Which biaxial strain in the (001) plane gives Al3GaSbAs2P (Amm2) a density of 3.812 g/cm³, within 0.007 g/cm³? Runs with PBE in ABINIT settle the question. Calculations are available only at the following settings: 0, +1.2, +2.4 and +3.6 %.

Starting at 0 %, the value comes out as 3.864 g/cm³. Because stretching a crystal usually lowers its density and the value so far is too high, +2.4 % is the setting to try next. It gives 3.770 g/cm³. A straight line through the last two runs reaches the target at about +1.3 %. The nearest available setting, +1.2 %, gives 3.815 g/cm³. The value falls inside the tolerance around the target, 3.812 g/cm³, and the search ends.